Which strain along [11-20] under uniaxial stress gives WMoTeSe3 (P3m1) the wanted volume per atom

This entry looks for the strain along [11-20] under uniaxial stress at which WMoTeSe3 (P3m1) has a volume per atom of 21.57 Å³, within 0.02 Å³. The runs use rev-vdW-DF2 in VASP. No setting other than -2.25, -1.5, -0.75 and 0 % is open for a run.

The first run, at 0 %, gives 21.67 Å³.
The last result was too high. The choice of the next setting follows from the fact that stretching a crystal usually gives it more volume. That setting is −0.75 %. It yields 21.57 Å³.
This lies close enough to the target of 21.57 Å³. The search stops after two runs.